To find an ionisation energy of 5.83 eV, within 0.05 eV, among 14 films with (110) faces that contain selenium, I ran PBE calculations in VASP for one candidate after another. From earlier calculations, the mean nearest-neighbour distance is already available for all candidates:

```
candidate      crystal structure                     film  mean nearest-neighbour distance (Å)
HgSe(110)            zinc blende                    6.7 Å                                 2.66
Na2Se(110)                     –  10 Å, Na at the surface                                 2.89
TiSnSe4(110)                Imma                    5.3 Å                                 2.51
GaCuSe2(110)               I-42d                    8.0 Å                                 2.39
ZnBeSe2(110)               I-42d                    9.7 Å                                 2.27
Cd3TeSe2(110)                  –  13 Å, Te at the surface                                 2.67
NaLiSe(110)                    –  10 Å, Li at the surface                                 2.74
Pb3SeS2(110)              I4/mmm                    9.1 Å                                 2.94
Li2Se(110)          antifluorite                    8.5 Å                                 2.53
GaAgSe2(110)               I-42d                    6.4 Å                                 2.44
Pb2SeS(110)               P4/mmm                    6.0 Å                                 2.75
In2Se3(110)                 Imm2                    3.9 Å                                 2.54
InCuSe2(110)               I-42d                    4.1 Å                                 2.46
InAgSe2(110)               I-42d                    8.8 Å                                 2.59
```

For films with (110) faces that contain selenium, previous results indicate that the mean nearest-neighbour distance and the ionisation energy tend to move in opposite directions: where the mean nearest-neighbour distance is larger, the ionisation energy is mostly lower. This informs the order of candidates.

The calculation for Pb3SeS2(110), the first candidate, gives 4.49 eV. Since the result is below the target, I chose a crystal with a smaller mean nearest-neighbour distance, namely GaCuSe2(110) (2.39 Å), which gave 5.15 eV. That is too low, so the next candidate should have a smaller mean nearest-neighbour distance: ZnBeSe2(110), at 2.27 Å. It gave 5.86 eV. This is the crystal in question, and the search ends after three runs.